# Screening crystals that contain gallium by maximum zone-centre phonon frequency without LO shift

Among 13 crystals that contain gallium, we look for a maximum zone-centre phonon frequency without LO shift of 554.7 cm⁻¹, within 20.0 cm⁻¹. Calculations with PET-OMAD-S in UPET test the candidates one after another.

Earlier calculations give the mean nearest-neighbour distance of each candidate. The table lists them.

<table>
<tr><th>candidate</th><th>structure</th><th>mean nearest-neighbour distance (Å)</th></tr>
<tr><td>Sc3GaN4</td><td>I4/mmm</td><td>2.19</td></tr>
<tr><td>Ga2CdTe4</td><td>I-4</td><td>2.66</td></tr>
<tr><td>GaIr2Bi</td><td>P-6m2</td><td>2.61</td></tr>
<tr><td>GaIn3S4</td><td>I422</td><td>2.67</td></tr>
<tr><td>Ga7BAs8</td><td>Pm</td><td>2.33</td></tr>
<tr><td>Y7GaN8</td><td>P-6m2</td><td>2.26</td></tr>
<tr><td>Ga5Sb2As2P</td><td>R3m</td><td>2.46</td></tr>
<tr><td>GaInSbN</td><td>Pmm2</td><td>2.21</td></tr>
<tr><td>GaIn2AsP2</td><td>Imm2</td><td>2.44</td></tr>
<tr><td>GaAlAs2</td><td>P3m1</td><td>2.45</td></tr>
<tr><td>Al2Ga2InAs5</td><td>I-4m2</td><td>2.48</td></tr>
<tr><td>Ga2TeS</td><td>R-3m</td><td>2.71</td></tr>
<tr><td>GaAlN2</td><td>P-6m2</td><td>1.92</td></tr>
</table>

The choice is guided by earlier results. In crystals that contain gallium, a larger mean nearest-neighbour distance mostly comes with a lower maximum zone-centre phonon frequency without LO shift.

First up: GaAlAs2, with a maximum zone-centre phonon frequency without LO shift of 348.3 cm⁻¹.

This falls short. A smaller mean nearest-neighbour distance should help, so Sc3GaN4 is tried. Its mean nearest-neighbour distance is 2.19 Å, its result 575.6 cm⁻¹.

A straight line through the last two results puts the target at a mean nearest-neighbour distance of about 2.21 Å. Of those left, GaInSbN comes nearest, at 2.21 Å. It gives 552.1 cm⁻¹.

This is within the tolerance. It is the crystal we were looking for.